# Setting the density of SiC (P3m1) by adjusting the biaxial strain in the (0001) plane

We look for the biaxial strain in the (0001) plane that brings the density of SiC (P3m1) to 3.091 g/cm³, allowing a deviation of 0.010 g/cm³. Each run uses PBEsol in ABINIT. Runs are possible at 0, +1.2, +2.4 and +3.6 % and at no other setting.

The first run, at 0 %, gives 3.220 g/cm³.
It is known that stretching a crystal usually lowers its density. Since the value so far is too high, this points the search toward +2.4 %, and that setting gives 3.085 g/cm³.
That result is close enough to 3.091 g/cm³, and the search stops after two runs.